Which of 13 crystals of space group P2_1/c has a band gap of 3.98 eV, within 0.10 eV? I calculated the band gap with HSE06@PBE in GPAW, one candidate at a time. All calculations start from structures that I relaxed earlier with PBE+D3(BJ). Below, each candidate is listed with its known mean atomic mass.

\begin{tabular}{lr}
\hline
candidate & mean atomic mass (u) \\
\hline
ZrS2 & 51.78 \\
AlH3O3 & 11.14 \\
SbOF & 52.25 \\
InH3O3 & 23.69 \\
P2S3 & 31.63 \\
AsPS3 & 40.42 \\
As2S3 & 49.20 \\
NaNbCl6 & 41.07 \\
LiAuI4 & 118.58 \\
As2Se3 & 77.35 \\
SiS2 & 30.74 \\
BiBr3 & 112.17 \\
ZrSe2 & 83.06 \\
\hline
\end{tabular}

For crystals of space group P2_1/c, earlier results indicate that a higher mean atomic mass mostly goes with a smaller value of band gap, and I chose the candidates with this in mind. For the first candidate, BiBr3, the band gap is 3.43 eV. The result lies below the target, so the next candidate was ZrSe2, with a lower mean atomic mass of 83.06 u. Its result is 1.14 eV. The rule of thumb failed for ZrSe2, whose result moved away from the target. The mean atomic mass is not the only factor, so I went on with the search. Since the result is too low, the next candidate has a lower mean atomic mass. I chose P2S3 (31.63 u), which gives 2.21 eV. Too low, so I looked for a lower mean atomic mass and took InH3O3 (23.69 u). The result is 4.60 eV. A straight line through the last two results puts the target at a mean atomic mass of about 25.75 u. Of the remaining candidates, SiS2 comes closest (30.74 u), and it gives 3.94 eV. This crystal meets the target of 3.98 eV, and I ended the search here.